The aim here is to find the share of Ru replaced by Ni at which GaRu (CsCl type) has a density of 8.95 g/cm³, within 0.08 g/cm³. The calculations use PET-OMAD-S in UPET 0.3.1. Runs exist for 0, 33.3, 66.7 and 100 % and for no other settings.

We start at 33.3 %, which gives 10.12 g/cm³. Too high so far. To see which way the value moves, we add a run at 66.7 %, which gives 9.51 g/cm³.

Going by a straight line through the last two runs, the target should be at about 97 %. Running at the nearest setting, 100 %, gives 8.97 g/cm³. That result is within the tolerance, which ends the search.

All runs mentioned so far are collected below, in the order they were carried out.

| share replaced (%) | density (g/cm³) |
|---|---|
| 33.3 | 10.12 |
| 66.7 | 9.51 |
| 100 | 8.97 |